At which strain along [111] under uniaxial stress does the transverse strain of MnAl (CsCl type) reach 0.16 %, within 0.03 %? We answer this with LDA calculations in CP2K 2026.2. The search is limited to the settings -1.5, -0.75, +0.75 and +1.5 %.

We start at -1.5 % and obtain 0.35 %.

Because a crystal that is stretched in one direction usually shrinks across it, a result that is too high points to +0.75 % as the next setting. That run gives -0.17 %.

A straight line through the two latest results meets the target near -0.68 %, so the next run uses -0.75 % and returns 0.17 %.

That is within the tolerance, which ends the search after three runs.